Pressure as a control on the lattice parameter a of Ba2CdTeS6 (I4/m)

The task is to find the pressure at which the lattice parameter a of Ba2CdTeS6 (I4/m) reaches 6.644 Å, within 0.006 Å, using LDA calculations in SIESTA 5.4.2. Only the settings 0, 1.5, 3 and 4.5 GPa were available for the runs.

Starting at 3 GPa, the calculation gives 6.559 Å. So far the result is too low, and because pressure usually shortens the lattice parameters, the search moves to 1.5 GPa. There the calculation gives 6.599 Å. Linear estimation from the last two runs gives about -0.2 GPa. At 0 GPa, the closest setting available, the result is 6.645 Å. With this value inside the tolerance, the search stops after three runs.